Which biaxial strain in the (001) plane gives CaF2 (fluorite) a band gap of 10.645 eV, within 0.020 eV? To find out, we ran G0W0@PBE calculations in VASP at several settings. The geometries were taken from an earlier relaxation with PBEsol. The available settings for this search are -1, 0, +1 and +2 %, so the answer has to be taken from these alone.

Starting at 0 %, we obtain 10.596 eV. This is too low, and a single run does not show which way to go. A second run at +2 % gives 10.285 eV. Since the step increased the distance to the target, the next setting is −1 %, on the other side. It gives 10.641 eV. This lies within the tolerance, which completes the search.